**Finding the biaxial strain in the (0001) plane for a target in-plane stress in Ta2Co9Mo (R3m)**

This search concerns Ta2Co9Mo (R3m) and its in-plane stress. The target is 7.5 GPa, with a tolerance of 0.8 GPa. The setting to vary is the biaxial strain in the (0001) plane, and the runs use MACE-MPA-0 in MACE. The only settings that can be computed are -1.6, -0.8, +0.8 and +1.6 %.

The first run is at +0.8 %. It gives 3.6 GPa.

The current value is too low. From physics, more stretching needs more tensile stress. The search therefore moves to +1.6 %. This run gives 7.0 GPa.

This value is close enough to 7.5 GPa. The search ends after two runs.